Finding the pressure that gives SiGe2 (Imm2) a chosen lattice parameter a

I tried to determine the pressure at which SiGe2 (Imm2) reaches a lattice parameter a of 3.8916 Å, allowing a deviation of 0.0060 Å. All runs were done with PBE in GPAW. I could only run the calculations at 0, 2, 4 and 8 GPa.

The first calculation was at 0 GPa, and the result was 4.0079 Å. The value so far was too high. Since pressure usually shortens the lattice parameters, I moved to 4 GPa, which gave 3.9413 Å. A linear estimate from the last two runs put the target at about 7.0 GPa. I could not use that value exactly, so I ran 8 GPa instead and obtained 3.8877 Å. Because this result is within the tolerance of the target, I did not need any further runs.